# Finding the biaxial strain in the (0001) plane that gives GaBSbP (P3m1) its target minimum direct gap

We want the biaxial strain in the (0001) plane at which the minimum direct gap of GaBSbP (P3m1) comes to 0.65 eV, give or take 0.02 eV. Calculations with PBEsol in VASP should tell us. For this study, runs are limited to 0, +1, +2 and +3 %, with nothing in between.

At +3 %, the first result is 0.38 eV. Too low at the very first setting, which was already at the edge of the range. So the search can only continue on one side, and +1 % is the next stop. It returns 0.66 eV. The search ends here, since this is within the tolerance. Total: two runs.